## Picking from films that contain nitrogen by band gap

The aim is a crystal with a band gap of 1.7 eV, within 0.1 eV, chosen from 10 films that contain nitrogen. Candidates are calculated one by one with r2SCAN+D3(BJ)-ATM in the unnamed code.

For each candidate the mean nearest-neighbour distance is already available from earlier calculations. I list them here.

```
candidate       crystal structure    film  mean nearest-neighbour distance (Å)
SiGeN2O(001)                 P2_1   4.8 Å                               1.6953
HfTiN2(001)                  Pmmn  15.8 Å                               2.1645
Hf2CN4(10-11)               P-3m1   5.7 Å                               1.7036
MgGeN2(100)                Pna2_1   8.3 Å                               1.8434
ScInN2(11-20)                P3m1   5.3 Å                               2.0524
Sc3AlN4(11-20)               R-3m   7.7 Å                               2.0696
InN(10-10)               wurtzite   6.1 Å                               2.0685
HfN(001)                rock salt   4.5 Å                               2.2243
Al2GaInN4(100)                I-4  11.4 Å                               1.8802
Sc4InN5(110)               I4/mmm   9.1 Å                               2.1959
```

For films that contain nitrogen, I know from earlier results that the band gap mostly falls as the mean nearest-neighbour distance rises. Where I need a smaller band gap, I pick a candidate whose mean nearest-neighbour distance is larger.

Starting with HfTiN2(001), I get 0.0 eV. The value falls short, so I look for a smaller mean nearest-neighbour distance and pick MgGeN2(100), at 1.8434 Å. Its result is 1.7 eV. This is close enough to the target of 1.7 eV, so I stop here with this crystal after two runs.